Picking one of the crystals of space group P6_3mc to match a band gap

Question: which of 9 crystals of space group P6_3mc has a band gap of 1.653 eV, within 0.080 eV? Band gap was calculated one candidate at a time with PBE+D3(BJ) in CP2K.

Known mean nearest-neighbour distances from earlier calculations, per candidate:

| candidate | mean nearest-neighbour distance (Å) |
|---|---|
| AlGa2As3 | 2.46 |
| ZnS | 2.33 |
| AlGa2Bi3 | 2.76 |
| MgZn2O3 | 1.99 |
| AlGa2N3 | 1.92 |
| AlGa2P3 | 2.36 |
| AlGa2Sb3 | 2.66 |
| ZnTe | 2.64 |
| SnC | 2.19 |

In crystals of space group P6_3mc, the mean nearest-neighbour distance and band gap have mostly moved in opposite directions in earlier results: a larger mean nearest-neighbour distance, a smaller band gap. That is used to pick the next candidate.

1. Starting with ZnTe, the band gap comes out as 1.309 eV.
2. The result is too low. AlGa2As3, whose mean nearest-neighbour distance is 2.46 Å and so smaller, gives 0.661 eV.
3. AlGa2As3 goes the wrong way relative to the trend. Mean nearest-neighbour distance alone does not decide the outcome. Since the value is too low, a smaller mean nearest-neighbour distance is needed. SnC, with 2.19 Å, gives 1.620 eV.

This crystal meets the target within the tolerance. Total: three runs.